Looking for a target band gap among crystals of space group Pmm2

The goal: among 8 crystals of space group Pmm2, find a band gap of 0.699 eV. Within 0.030 eV is fine. The band gap comes from PBEsol, run in VASP 6.6.1, candidate by candidate.

We already know the formation energy of each candidate from earlier calculations. Here they are.

| candidate | formation energy (eV/atom) |
|---|---|
| KLaTi2O6 | -3.19 |
| ZrMoO6 | -1.94 |
| Al2In2SbAs3 | -0.23 |
| Ag3Au3Bi2 | 0.15 |
| TiPbSO2 | -1.83 |
| Al2GaBP4 | -0.32 |
| MnFe2Pd4Pt5 | -0.19 |
| InNi6CuAu4 | 0.13 |

Earlier results on crystals of space group Pmm2 tell us something. Formation energies and band gaps mostly move in opposite directions there. A higher formation energy points to a smaller band gap. That guides the search.

1. Let's begin with KLaTi2O6. We get 1.821 eV.
2. Above target. Next is Al2GaBP4, whose formation energy is higher, at -0.32 eV/atom. We get 0.702 eV.

That matches 0.699 eV. This is the one. It took two runs.